The question is: what biaxial strain in the (001) plane brings the minimum direct gap of GaAs (zinc blende) to 0.473 eV, to within 0.007 eV? The calculations use PBEsol in SIESTA 5.4.2. Only the following settings can be used in a run: -3, -2, -1 and 0 %.

At −1 %, the first run gives 0.425 eV. Too low. A single run does not say which way to change the setting, so the next run is at 0 %. It gives 0.375 eV. The linear estimate from the last two runs is about −2.0 %. At −2 %, the nearest available setting, the result is 0.472 eV. This result is within the tolerance, and the search ends after three runs.